# Locating a prescribed minimum direct gap within crystals that contain zinc

This section searches 10 crystals that contain zinc for a minimum direct gap of 1.7 eV, with a tolerance of 0.1 eV. The calculations use SCAN+rVV10 in VASP and proceed candidate by candidate. The crystal structures had been relaxed beforehand with a different method, HSE06.

The table below lists the mean atomic masses of the candidates, which are already known.

| candidate | structure | mean atomic mass (u) |
|---|---|---|
| MgZn2CdS4 | I-42m | 49 |
| ZnS | P6_3mc | 49 |
| TaZn2N3 | Cmc2_1 | 59 |
| ZrZnN2 | P3m1 | 46 |
| ZnGeO3 | Pnma | 37 |
| Zn3Hg2Se5 | Imm2 | 99 |
| Zn2BeTeSe2 | P3m1 | 71 |
| ZnCdCu4Sn2S8 | C2 | 58 |
| ZnSe | P6_3mc | 72 |
| ZnSnO3 | R3c | 46 |

Among crystals that contain zinc, a higher mean atomic mass has in earlier results mostly gone together with a smaller minimum direct gap. The search draws on this tendency.

A first calculation for MgZn2CdS4 gives a minimum direct gap of 2.5 eV.

The value lies above the target. A higher mean atomic mass is called for, and TaZn2N3, at 59 u, gives 2.8 eV.

For TaZn2N3, the value moved the wrong way. So the mean atomic mass does not decide the matter alone. The search proceeds. The next candidate, ZnSe, has a higher mean atomic mass of 72 u, since the last result was too high. It gives 1.7 eV.

With this result the target is met within the tolerance. This crystal is the answer, and the search took three runs.